Share of Ca replaced by Sr as a control parameter for the lattice parameter b of CaCdBr4 (single layer)

Calculations at the MACE-MPA-0 level with MACE 0.3.16 were used to find the share of Ca replaced by Sr for which the lattice parameter b of CaCdBr4 (single layer) equals 7.37 Å to within 0.01 Å. Runs can be performed only at the settings 0, 25, 50, 75 and 100 %, and no intermediate values are accessible.

The search was started at 25 %, where 7.31 Å was found. The first result is below the target, so a second point at 0 % was calculated to find the direction of change. A value of 7.24 Å was obtained. From a straight line through the two most recent points, the target is expected at about 46 %. The run at 50 %, the nearest available setting, yielded 7.37 Å. Agreement within the tolerance was thereby reached after three runs, and the search was ended.